**Screening crystals of space group Immm for a prescribed mean nearest-neighbour distance**

Among 14 crystals of space group Immm, we look for one with a mean nearest-neighbour distance of 2.70 Å within 0.04 Å. The mean nearest-neighbour distance is calculated for one candidate at a time with PET-MAD-S 1.6 in UPET 0.3.1. The mean atomic mass is available for all candidates and appears in the following table.

<table>
<tr><th>candidate</th><th>mean atomic mass (u)</th></tr>
<tr><td>KNi2Sb2P2</td><td>65.99</td></tr>
<tr><td>Sc2GaN3</td><td>33.61</td></tr>
<tr><td>Na4AgBr2Cl3</td><td>46.60</td></tr>
<tr><td>Sn5SeS4</td><td>80.08</td></tr>
<tr><td>ZrSiGe2O8</td><td>32.71</td></tr>
<tr><td>Pd2Mo</td><td>102.93</td></tr>
<tr><td>Sc2AlN3</td><td>26.49</td></tr>
<tr><td>Sc2InN3</td><td>41.13</td></tr>
<tr><td>Ta2NbC3</td><td>81.81</td></tr>
<tr><td>Sc6GaN7</td><td>31.25</td></tr>
<tr><td>Zr4Hf3N7</td><td>71.32</td></tr>
<tr><td>Al2BN3</td><td>17.80</td></tr>
<tr><td>Sr2PdO3</td><td>54.94</td></tr>
<tr><td>Sc4InN5</td><td>36.47</td></tr>
</table>

Earlier results are available for crystals of space group Immm. They show that the mean nearest-neighbour distance mostly rises with the mean atomic mass, so a higher mean atomic mass points to a larger mean nearest-neighbour distance. This guides the selection.

Candidate 1 is Sr2PdO3. Its mean nearest-neighbour distance is 2.17 Å. The value lies below the target. The next choice is Pd2Mo, with a higher mean atomic mass of 102.93 u. It gives 2.72 Å. The result agrees with the target of 2.70 Å within the tolerance. This crystal is the one looked for.